## Screening crystals of space group I-42m for a target band gap

The question is which of 15 crystals of space group I-42m has a band gap of 3.9 eV, within 0.2 eV. The band gap is calculated with PBE in the unnamed plane-wave code, one candidate after the other.

The table lists the volume per atom of each candidate from earlier calculations.

| candidate | volume per atom (Å³) |
|---|---|
| ZrTi3O8 | 10.560 |
| ZrHf2SnSe8 | 24.532 |
| ZrHf2SnS8 | 21.019 |
| ZrHf2SnO8 | 11.587 |
| YTiAl2O6 | 9.810 |
| Na3VO4 | 15.329 |
| LaLuAl2O6 | 10.666 |
| Sr3Li4PbN4 | 18.029 |
| SrCaTi2O6 | 11.809 |
| VAg3O4 | 15.758 |
| ZnBe3O4 | 8.144 |
| CdCu2GeSe4 | 23.916 |
| MgBe3O4 | 8.132 |
| AlGaAg2Se4 | 25.479 |
| Hf3TiO8 | 11.183 |

For crystals of space group I-42m, earlier results link the two properties. Those with a larger volume per atom mostly have a smaller band gap. The next candidate is chosen on this basis. We start with MgBe3O4. It gives 5.7 eV. Above the target, so we move to a larger volume per atom. VAg3O4 has 15.758 Å³ and gives 0.6 eV. By a straight line through the last two points, the target lies at a volume per atom near 10.824 Å³. We pick LaLuAl2O6, with 10.666 Å³. It gives 3.9 eV. This is the crystal the search looked for.